The task: find one of 11 crystals of space group R-3 whose minimum direct gap is 6.152 eV, within 0.200 eV. We calculate candidates one by one with mBJ in VASP 6.6.1. All structures are first relaxed with PBEsol. Only then do we compute the values. Each candidate comes with a known mean atomic mass, listed below.

```
candidate,mean atomic mass (u)
AlGaO3,28.94
CdSnO3,55.82
MgSiSe3,57.86
ScAlBi2O6,58.59
NaSbO3,38.55
SiSn3O8,42.68
KTaO3,53.61
MgCdC2O6,25.67
YCu3Te3,94.62
Li2TaNbO6,38.37
Al3InO6,29.18
```

The choice follows a trend from earlier results for crystals of space group R-3: a higher mean atomic mass mostly comes with a smaller minimum direct gap.

1. The search begins with ScAlBi2O6, at a minimum direct gap of 3.562 eV.
2. This is too low. So we pick a crystal with a lower mean atomic mass: Al3InO6, with 29.18 u. It gives 5.585 eV.
3. The value falls short. We choose MgCdC2O6, whose mean atomic mass of 25.67 u is lower. The calculation yields 7.183 eV.
4. This is too high. So we pick a crystal with a higher mean atomic mass: AlGaO3, with 28.94 u. It gives 6.201 eV.

That matches the target of 6.152 eV, and we stop here after four runs.